**Finding a crystal with a given volume per atom among crystals that contain oxygen**

Which of 9 crystals that contain oxygen has a volume per atom of 11.9 Å³, within 0.3 Å³? We calculate the volume per atom for one candidate at a time, with r2SCAN+rVV10 in the unnamed plane-wave code.

The mean atomic mass of every candidate is already known. The table lists it.

\begin{tabular}{lr}
\hline
candidate & mean atomic mass (u) \\
\hline
Pb4SO3 (Pm) & 113.6 \\
MnO (R-3m) & 35.5 \\
YIn3O6 (R3) & 52.9 \\
WMo3O12 (P4) & 41.5 \\
CuSn3O4 (Pmm2) & 60.5 \\
AlGaO3 (Cm) & 28.9 \\
Li2Pd3TeO8 (R-3m) & 42.1 \\
TiGe3O8 (Pmmm) & 32.8 \\
TiV4RuW2O20 (Pm) & 37.2 \\
\hline
\end{tabular}

For crystals that contain oxygen, earlier results link the two properties: when the mean atomic mass is higher, the volume per atom is mostly larger. We choose candidates with this in mind.

1. AlGaO3 goes first. It gives 9.9 Å³.
2. We need a higher value, so we move to a higher mean atomic mass. Li2Pd3TeO8 has 42.1 u and gives 11.8 Å³.

Li2Pd3TeO8 meets the target with 11.8 Å³. The search takes two runs.